This section follows a search for the strain along [110] under uniaxial stress that brings the volume per atom of K2SeBr6 (Fm-3m) to 32.136 Å³, with a tolerance of 0.010 Å³, based on r2SCAN runs in VASP. Runs are available at -1, -0.5, 0, +0.5 and +1 % and at no other settings, which means the setting in question can only be one of these.

The first run, at 0 %, gives 32.072 Å³.

It is known that stretching a crystal usually gives it more volume. With the current value too low, this pointed the search toward +0.5 %, and the run there gave 32.141 Å³.

This lies within the tolerance, so the search ends here after two runs.